We search 8 crystals that contain oxygen for one with a minimum direct gap of 2.88 eV to within 0.20 eV, computing each candidate in turn with PBE+D3 in GPAW. Previous calculations provide the following values of volume per atom for the candidates:

```
candidate,structure,volume per atom (Å³)
GeO2,P6_222,16.9
Cu2O,R-3m,20.0
K2HgO2,I4/mmm,21.9
SnO2,P6_222,22.8
LiHO,P4/nmm,8.7
CsAgO,Cmcm,30.8
CO2,P6_222,8.2
SiO2,P6_222,14.1
```

The choice of the next candidate follows a trend seen in earlier results for crystals that contain oxygen: a larger volume per atom mostly accompanies a smaller minimum direct gap.

First, K2HgO2 is calculated, yielding 2.21 eV. Too low: the next candidate needs a smaller volume per atom. Cu2O, at 20.0 Å³, yields 1.04 eV. The rule of thumb fails for Cu2O, whose result moved away from the target. The volume per atom alone does not decide the outcome. To raise the result, the search moves to a smaller volume per atom with SiO2 (14.1 Å³), which gives 5.68 eV. A linear estimate from the last two results places the target near a volume per atom of 17.7 Å³. The closest remaining candidate, GeO2 at 16.9 Å³, yields 2.93 eV. With the target of 2.88 eV met, this crystal is the one sought, found after four runs.